We ask at which biaxial strain in the (0001) plane the maximum atomic spin moment of TaNb3Co8 (R3m) reaches 0.386 μB, within 0.020 μB. We answer this with PBE calculations in GPAW. Calculations are available only at -1, 0, +1 and +2 %.

The first run, at 0 %, gives 0.272 μB. This is below the target. We probe a second setting, -1 %, to find the trend. The result is 0.246 μB.

The step moved the value away from the target. A run at +1 %, on the opposite side, returns 0.385 μB. With this result inside the tolerance, the search stops.